### Finding a target minimum direct gap among crystals that contain silicon

Among 12 crystals that contain silicon, which one comes to a minimum direct gap of 0.9 eV, within 0.2 eV? To find out, PBE calculations are run in CP2K, one crystal at a time. The table below collects the mean nearest-neighbour distance for every candidate, as found in earlier calculations.

```
candidate     structure  mean nearest-neighbour distance (Å)
Zr5SiN8            R-3m                               2.0616
Ga4SiO8            C2/m                               1.8468
Hf2SiGeO8         I-4m2                               1.7721
Si3Ge            P2_1/m                               2.3814
Si7Sn             P-43m                               2.4127
HfSi3O8              P2                               1.7945
ZrPtSi     half-Heusler                               2.6545
Hf3SiO8            C2/m                               1.9229
HfSi5Ge6             C2                               2.4505
YScSi2O7             C2                               1.7391
Si6GeSn           P-42m                               2.4233
ZrSi3O8            Fmm2                               1.6498
```

Among crystals that contain silicon, a larger mean nearest-neighbour distance has mostly gone with a smaller minimum direct gap in earlier results. The search uses this to pick candidates.

Candidate 1 is YScSi2O7. The calculation gives 4.9 eV.

Above the target. Next is HfSi5Ge6, with a mean nearest-neighbour distance of 2.4505 Å, which is larger. The calculation gives 0.6 eV.

A linear estimate through the last two points gives a mean nearest-neighbour distance of about 2.4009 Å. The remaining crystal closest to that is Si7Sn, at 2.4127 Å. It comes out at 0.2 eV.

Contrary to the rule of thumb, Si7Sn lands further from the target. The mean nearest-neighbour distance is clearly not all that counts. We continue. Since the value lies below the target, we take Si3Ge, whose mean nearest-neighbour distance is smaller at 2.3814 Å. Its result is 0.4 eV.

Since the value lies below the target, we take Zr5SiN8, whose mean nearest-neighbour distance is smaller at 2.0616 Å. Its result is 0.9 eV.

So this crystal meets the target 0.9 eV, and no further candidates need to be checked.